Using PBEsol in GPAW 26.7.0, we calculate the work function of 12 films with (11-20) faces that contain nitrogen one by one until one reaches 2.12 eV within 0.10 eV. Known mean nearest-neighbour distance of the candidates, from earlier calculations:

| candidate | crystal structure | film | mean nearest-neighbour distance (Å) |
|---|---|---|---|
| TaNbN(11-20) | P3m1 | 7.7 Å | 2.08 |
| Cd2NF(11-20) | R-3m | 5.2 Å | 2.24 |
| Sr4Ca6N5(11-20) | – | 9 Å, Sr at the surface | 2.31 |
| NbAlN2(11-20) | R-3m | 5.8 Å | 1.98 |
| MoN(11-20) | WC type | 7.1 Å | 2.10 |
| Nb2CN(11-20) | P3m1 | 4.9 Å | 1.99 |
| Al2CuSiN4(11-20) | P-6m2 | 7.9 Å | 1.82 |
| B2PN(11-20) | R3m | 4.3 Å | 1.61 |
| TaWN2(11-20) | P-6m2 | 4.3 Å | 2.09 |
| Na3N(11-20) | P6/mmm | 4.4 Å | 2.36 |
| WN(11-20) | WC type | 7.1 Å | 2.12 |
| Ba2N(11-20) | R-3m | 5.9 Å | 2.49 |

The choice is guided by earlier results for films with (11-20) faces that contain nitrogen: there, a larger mean nearest-neighbour distance mostly means a smaller work function.

NbAlN2(11-20) comes first and gives 3.96 eV. The result is above the target, so the next candidate has a larger mean nearest-neighbour distance. Na3N(11-20), at 2.36 Å, gives 2.28 eV. Since the value is too high, we pick Ba2N(11-20), whose mean nearest-neighbour distance is larger at 2.49 Å. The result is 2.15 eV. The target of 2.12 eV is met, and the search ends with this crystal.